Among 10 crystals of the NiAs type, the aim is to find one with a Fermi velocity of 7.9 ×10⁵ m/s, within 0.2 ×10⁵ m/s, calculating one candidate at a time with PBE in ABINIT 10.8.3. Earlier calculations give the volume per atom of each candidate, as listed below.

```
candidate	volume per atom (Å³)
WN	10.214
SiSn	23.035
VN	8.693
PtBi	23.721
PtPb	23.229
NbP	16.254
CoCu	11.443
TiS	14.862
AlCo	12.348
LiAu	19.070
```

As earlier results for crystals of the NiAs type show, those with a larger volume per atom tend to have a higher Fermi velocity, which serves as a guide in choosing candidates. A first calculation for TiS yields 2.7 ×10⁵ m/s. With the value too low, PtBi follows, having a larger volume per atom of 23.721 Å³. It gives 8.7 ×10⁵ m/s. Drawing a straight line through the last two results places the target near a volume per atom of 22.540 Å³. The closest remaining candidate is SiSn, with 23.035 Å³, which yields 9.8 ×10⁵ m/s. Against the rule of thumb, SiSn lands further from the target, which shows that volume per atom alone does not decide the outcome. The search goes on. To bring the value down, the next candidate is LiAu, whose volume per atom is smaller at 19.070 Å³. The result is 7.9 ×10⁵ m/s. The tolerance is satisfied, which identifies this crystal as the one the search was looking for.